Screening point defects in crystals that contain tantalum for a target change in volume per atom

Among 9 point defects in crystals that contain tantalum, one with a change in volume per atom of 2.3 %, within 0.2 %, was sought. Candidates were calculated one after another with rVV10, using the unnamed plane-wave code.

The following table lists the distance to the site's neighbours of every candidate, as obtained in earlier calculations.

| candidate | crystal structure | defect | mean distance to neighbours (Å) |
|---|---|---|---|
| Hf2TaSnS8 | P3m1 | Ti-doped, cell of 48 atoms | 2.48 |
| TaMnTe2Se2 | P-6m2 | Pb-doped, cell of 24 atoms | 3.04 |
| Hf4TaTe4S6 | P-3m1 | I-doped, cell of 60 atoms | 2.97 |
| Ta2Sn3Se10 | C2/m | In-doped, cell of 30 atoms | 2.81 |
| TaWMoS6 | P3m1 | N-doped, cell of 36 atoms | 2.04 |
| Ta2W2Te3Se2S3 | P3m1 | 12.5% Bi | 2.96 |
| TaSe2 | R3m | Sb-doped, cell of 24 atoms | 2.86 |
| TaPt3Se4S4 | P3m1 | I-doped, cell of 36 atoms | 3.05 |
| TaWSe3S | P3m1 | Sb-doped, cell of 24 atoms | 2.71 |

The choice of candidates followed earlier results for point defects in crystals that contain tantalum, in which a larger distance to the site's neighbours mostly came with a larger change in volume per atom.

I-doped Hf4TaTe4S6 was calculated first. Its change in volume per atom was 0.1 %. Too low. The search moved to a larger distance to the site's neighbours and chose I-doped TaPt3Se4S4, at 3.05 Å, which gave 2.2 %. As this crystal met the target of 2.3 %, it was taken as the result of the search.